## Screening of crystals of space group P-3m1 for a target maximum zone-centre phonon frequency without LO shift

Using SevenNet 0.13.0 and SevenNet-0, the maximum zone-centre phonon frequency without LO shift of 9 crystals of space group P-3m1 is calculated one candidate at a time until a value of 129.68 cm⁻¹ within 20.00 cm⁻¹ is found.

The bulk modulus of each candidate is known from earlier calculations and is listed below.

| candidate | bulk modulus (GPa) |
|---|---|
| Al6Co2NiRu3 | 197.0 |
| ZrHfN2 | 259.8 |
| CuAuSn2 | 75.4 |
| Zr2VCN2 | 271.0 |
| Au5PdSn6 | 69.8 |
| CrWMo2N4 | 313.0 |
| HfMo3N4 | 354.8 |
| GaInCu2O4 | 138.0 |
| Hf2TeN2 | 146.2 |

A trend is known from earlier results for crystals of space group P-3m1: a higher bulk modulus mostly goes with a higher maximum zone-centre phonon frequency without LO shift. It is applied here to guide the choice.

Calculation of the first candidate, HfMo3N4, yields 710.24 cm⁻¹. As the last value lies above the target, CuAuSn2, with a lower bulk modulus of 75.4 GPa, follows. It yields 168.44 cm⁻¹. A lower bulk modulus is sought because the last value is too high. The candidate Au5PdSn6 (69.8 GPa) is taken and gives 129.87 cm⁻¹. This is the crystal that was looked for. The search is concluded after three runs.